# Strain normal to the plane of Ga8SbAs6P (Pmm2) as a function of biaxial strain in the (001) plane

Calculations with PBEsol in VASP 6.6.1 were run to find the biaxial strain in the (001) plane that brings the strain normal to the plane of Ga8SbAs6P (Pmm2) to 1.72 %, within 0.20 %. For this search, the permitted settings are -2, -1, +1 and +2 % and no others.

The search begins at +2 %, which gives −1.85 %. It is known that a crystal that is stretched in a plane usually gets thinner across it. As the current value is too low, the next setting is +1 %, and it gives −0.92 %. Drawing a straight line through the last two results puts the target near −1.8 %, so the next run is at −2 %. It gives 1.79 %. Since the result falls within the tolerance of the target, the search ends.

All runs described above are listed below in the order in which they were made.

```
strain (%)  normal strain (%)
2                       −1.85
1                       −0.92
−2                       1.79
```